It is asked at which strain along [111] under uniaxial stress the minimum direct gap of ZnTe (zinc blende) reaches 0.905 eV, within 0.005 eV. The question is answered by calculations with LDA+SOC in VASP. The settings open to calculation are restricted to 0, +0.5, +1 and +1.5 %.

A first calculation is made at 0 %, giving 0.999 eV.
A value that is too high was obtained in the first run, which used the end point of the range of settings. The remaining settings all lie on one side of it, and +0.5 % is taken next. It gives 0.970 eV.
From a straight line through the two most recent results, the target is expected at about +1.62 %. At +1.5 %, the closest setting available, 0.908 eV is obtained.
Since this falls within the tolerance, the search is complete, three runs having been made.